### A search over the biaxial strain in the (0001) plane for a desired band gap in Si3GeO8 (P321)

At which biaxial strain in the (0001) plane does the band gap of Si3GeO8 (P321) come to 4.677 eV, within a tolerance of 0.005 eV? Calculations with PBEsol, carried out in VASP, are used to answer this. Runs were possible at -2, -1, 0, +1 and +2 % only, and the discussion below is confined to these settings.

The first calculation, at 0 %, gives 4.689 eV. The value lies above the target. To establish the direction of the dependence, the calculation is repeated at -1 %, where the result is 4.710 eV.

Linear estimation from the two latest runs suggests a setting of about +0.6 %. The nearest available choice, +1 %, is calculated next and yields 4.666 eV. Although the target of 4.677 eV falls between the results obtained for 0 % and +1 %, which are neighbouring settings, neither result lies within the tolerance. Of the two, +1 % comes closest, giving 4.666 eV. A straight line drawn between the two results would meet the target at roughly +0.5 %.